## Setting the band gap of Si2N2O (Cmc2_1) through the share of Si replaced by Ge

We search for the share of Si replaced by Ge that brings the band gap of Si2N2O (Cmc2_1) to 3.6 eV ± 0.1 eV. All runs use PBEsol in VASP 6.6.1. Relaxation of the structures was done earlier with PBE, not with the method used here. Calculations can be done at 0, 25, 50, 75 and 100 % only.

The search begins at 25 %, which gives 4.0 eV. This is too high. One run does not show which way to go, so a second run is made at 50 %. It gives 3.6 eV. This lies within the tolerance. The search stops here, after two runs.